# Matching a prescribed band gap within a set of crystals that contain nitrogen

Calculations with rev-vdW-DF2 in CP2K are used, one candidate at a time, to find which of 11 crystals that contain nitrogen has a band gap of 1.50 eV to within 0.07 eV. Relaxed structures were taken from a prior step with PBEsol. Each candidate's mean atomic mass is known in advance, as the following table shows.

```
candidate    structure  mean atomic mass (u)
ScAlN2              Cm                  25.0
TaNbN2            Imm2                  75.5
ZrNbCN             R3m                  52.5
AlN        zinc blende                  20.5
ScAlGa2N4         Cmmm                  33.4
YSc2AlN4            P1                  32.7
YSc2Al2N5         Immm                  30.3
Y2ScAlN4          Cmmm                  38.2
Al3As3N8            Pm                  29.8
GaIn3N4             Cm                  58.8
Hf2MoC2N          I4mm                  81.8
```

The choice of the next candidate draws on earlier results for crystals that contain nitrogen: there, a higher mean atomic mass mostly accompanies a smaller band gap.

1. Starting with TaNbN2, the calculation gives 0.00 eV.
2. Too low a result points to a lower mean atomic mass, and ZrNbCN, at 52.5 u, is calculated next, yielding 0.00 eV.
3. To bring the value up, the next candidate is ScAlN2, whose mean atomic mass is lower at 25.0 u. The result is 1.71 eV.
4. Drawing a straight line through the last two results places the target near a mean atomic mass of 28.4 u. The closest remaining candidate is Al3As3N8, with 29.8 u, which yields 0.96 eV.

After four runs, the search ends without a match. Going by the results so far and the rule that guided the search, the wanted crystal should have a mean atomic mass between 25.0 u and 29.8 u, yet none of the untried candidates falls in that range. The closest result was that of ScAlN2, with 1.71 eV.